Using LDA in ABINIT, we looked for the biaxial strain in the (010) plane at which the density of BN (Fmm2) equals 2.32 g/cm³ to within 0.01 g/cm³. The settings open to us are -1, -0.5, 0, +0.5 and +1 %, and no runs are possible in between.

A first run at +1 % comes out at 2.30 g/cm³. Our current value is too low. Physics points the way here: stretching a crystal usually lowers its density. Following that, we moved to +0.5 % and obtained 2.32 g/cm³. With that, the result sits within the tolerance of the target, and the search closes after two runs.